For GeTe (R3m), the maximum zone-centre phonon frequency without LO shift is to be brought to 131.8 cm⁻¹, within 0.9 cm⁻¹, by choice of biaxial strain in the (0001) plane. Each run is a calculation with PBEsol in VASP 6.6.1. The set of settings for which results can be obtained is limited to -1.6, -0.8, 0, +0.8 and +1.6 %.

First run: 0 %, result 123.6 cm⁻¹. The value lies below the target. With only one run, the direction is unknown, so +1.6 % is tried next. It yields 114.5 cm⁻¹. A line through the last two points meets the target at about -1.44 %. The run at -1.6 %, the nearest setting, yields 132.2 cm⁻¹. The tolerance is met, so no further run is needed.

The runs described above are listed below in the order in which they were made.

| strain (%) | max. phonon at Γ, no LO shift (cm⁻¹) |
|---|---|
| 0 | 123.6 |
| 1.6 | 114.5 |
| -1.6 | 132.2 |